A search was made for the share of Si replaced by Ge that brought the lattice parameter a of CdSiAsP (Cc) to 8.215 Å, within 0.005 Å, using calculations with HSE06 in VASP. Only the settings 0, 25, 50, 75 and 100 % were accessible to the calculations.

A first calculation was carried out at 50 % and gave 8.260 Å. This was higher than the target. A single result did not show in which direction to move, so the calculation was repeated at 0 %, which gave 8.212 Å.

This value satisfied the tolerance set for the target, and the search finished after two runs in total. Interpolation between the runs indicated that exactly 8.215 Å would be reached at about 3.1 %.